**Fermi velocity screening across crystals that contain copper**

Target: Fermi velocity equal to 11.81 ×10⁵ m/s within 0.40 ×10⁵ m/s, among 14 crystals that contain copper. Method PBE, code GPAW 26.7.0, one candidate per run.

For reference, here is the volume per atom of every candidate, taken from earlier calculations:

```
candidate  structure  volume per atom (Å³)
CuSn2         I4/mmm                22.044
Cu2Pt      CdI2 type                13.491
AlNiCuAu       F-43m                13.838
NiCu2Ag         P4mm                13.145
CuSn          P4/mmm                19.088
TiTaCuRu       F-43m                15.229
AlCuO2           R3m                11.573
AlInCu2         P2/m                16.243
TiCoCuRu        P4mm                13.121
AlNiCu          P3m1                12.594
Ti2CoCu         P4mm                13.936
ZrCdCu2      Heusler                16.419
NiCu         WC type                11.387
InCuAg          P3m1                17.667
```

In crystals that contain copper, the volume per atom and Fermi velocity have mostly moved together in earlier results: a larger volume per atom, a higher Fermi velocity. That is used to pick the next candidate.

1. The first run, for AlNiCuAu, gives 7.81 ×10⁵ m/s.
2. Too low, so next a crystal with a larger volume per atom: InCuAg (17.667 Å³), which gives 10.86 ×10⁵ m/s.
3. Linear estimate from the last two points: volume per atom about 18.860 Å³. Nearest candidate left: CuSn at 19.088 Å³. Result: 12.01 ×10⁵ m/s.

This crystal meets the target within the tolerance. Total: three runs.